This section searches 11 crystals of space group P3m1 for one whose Debye temperature is 354.2 K, within 10.0 K. Each candidate is calculated separately with PET-MAD-S 1.6+D3(BJ) in UPET 0.3.1. For each candidate, the mean nearest-neighbour distance has been determined in earlier calculations:

| candidate | mean nearest-neighbour distance (Å) |
|---|---|
| Ga7InSb8 | 2.653 |
| ScGaInN3 | 2.196 |
| AlGa2N3 | 1.912 |
| Ga3As2P | 2.395 |
| Cd6SeS5 | 2.540 |
| Al2InAsP2 | 2.395 |
| YAgS2 | 2.555 |
| AlGa2As3 | 2.441 |
| In6As5P | 2.607 |
| Al6As5P | 2.425 |
| Ga6As5P | 2.417 |

The choice was guided by a trend found in earlier results for crystals of space group P3m1: where the mean nearest-neighbour distance is larger, the Debye temperature is mostly lower.

Starting with Ga7InSb8, the calculated value is 243.3 K. To raise the result, a candidate with a smaller mean nearest-neighbour distance is selected: Cd6SeS5 (2.540 Å), giving 192.3 K. For Cd6SeS5, the value departs from the target against the expected trend. This shows that other factors besides the mean nearest-neighbour distance play a part. The search continues. Since the result is too low, Ga3As2P is chosen next for its smaller mean nearest-neighbour distance of 2.395 Å. Its calculated value is 351.2 K. This crystal is therefore the one sought.